**A target effective hole mass and where to find it among crystals that contain aluminium**

Here 9 crystals that contain aluminium are checked one at a time for an effective hole mass of 1.729 mₑ, to within 0.030 mₑ, using LDA in CP2K.

For reference, the table below gives the minimum direct gap of the candidates, taken from earlier calculations.

| candidate | structure | minimum direct gap (eV) |
|---|---|---|
| ScAlO3 | P6_3/mmc | 3.186 |
| InAlN2 | Pca2_1 | 1.706 |
| Al2GaBP4 | Pmm2 | 0.671 |
| Al5InSb4As2 | Cm | 0.576 |
| Y2Al5N7 | R-3m | 1.277 |
| YAlGa2P4 | Pm | 1.134 |
| AlPO4 | Pnma | 5.764 |
| AlGa4As5 | I-4 | 0.760 |
| GaAlSb2 | Pmn2_1 | 0.476 |

Earlier results for crystals that contain aluminium show that those with a larger minimum direct gap mostly have a larger effective hole mass. We use this to choose the next candidate.

Candidate one is Al2GaBP4, which gives 0.294 mₑ. Since the result is too low, we turn to ScAlO3, which has a larger minimum direct gap (3.186 eV). It gives 0.830 mₑ. The result is too low. We move to AlPO4, whose minimum direct gap is larger at 5.764 eV, and get 1.711 mₑ. That fits the target of 1.729 mₑ. The crystal is found after three runs.